Calculations with PBE in SIESTA serve to find the biaxial strain in the (0001) plane at which the band gap of MgSiO3 (R-3) equals 4.696 eV within 0.070 eV. Calculations are available only at -3, -1.5, 0, +1.5 and +3 %.

A first calculation at 0 % gives 5.570 eV. The value exceeds the target, and the way to go is not yet known. A run at −3 % gives 6.157 eV.

A linear estimate from the last two runs puts the target near +4.5 %. The closest setting available is +3 %, which gives 4.740 eV. This falls within the tolerance, which concludes the search.

The table below summarizes every run, arranged in the sequence in which it was performed.

| strain (%) | band gap (eV) |
|---|---|
| 0 | 5.570 |
| −3 | 6.157 |
| 3 | 4.740 |